Which of 11 crystals of two elements has a minimum direct gap of 0.54 eV, within 0.10 eV? The minimum direct gap is calculated with r2SCAN in VASP for one candidate at a time.

Below, each candidate is listed with its mean atomic mass, which is already known.

```
candidate    structure  mean atomic mass (u)
CoSb3             Im-3                106.05
Ga2Te5            I4/m                111.06
Ag2Te             Cmcm                114.45
Sb2O5           P2_1/c                 46.22
GeO2            P3_121                 34.88
Zr3N4             R-3m                 47.10
CaF2              Pnma                 26.02
ZrC             P6_3mc                 51.62
ZnTe       zinc blende                 96.49
Y2O3           P-42_1c                 45.16
SiSn        I2_12_12_1                 73.40
```

Earlier results for crystals of two elements show that those with a higher mean atomic mass mostly have a smaller minimum direct gap. This relation guides the choice among the candidates.

The calculation for the first candidate, Zr3N4, yields 1.47 eV.

This is too high, so a crystal with a higher mean atomic mass comes next: ZrC, with a mean atomic mass of 51.62 u. It gives 1.00 eV.

The result is too high. The next candidate therefore has a higher mean atomic mass: SiSn, at 73.40 u, which gives 0.49 eV.

This crystal is therefore the one sought, and the search ends.